The basal-plane lattice thermal conductivity at 300 K of LiScS2 (R-3m) should come to 8.00 W/(m K), within 0.30 W/(m K). The question is which pressure achieves this. Runs with PET-OMat-S in UPET are used to find out. The search is limited to 0, 2, 4 and 8 GPa. Runs cannot be made at any other setting.

First run: at 8 GPa, the value is 10.53 W/(m K). The first run used the setting at one end of the range. Its value was too high. Only settings on one side remain. The next run uses 2 GPa. It gives 6.76 W/(m K). The last two runs define a straight line. It meets the target near 4.0 GPa. The run is made at 4 GPa, the nearest setting, and gives 7.89 W/(m K). This run at 4 GPa gives 7.89 W/(m K). That is close enough to 8.00 W/(m K). The search ends here.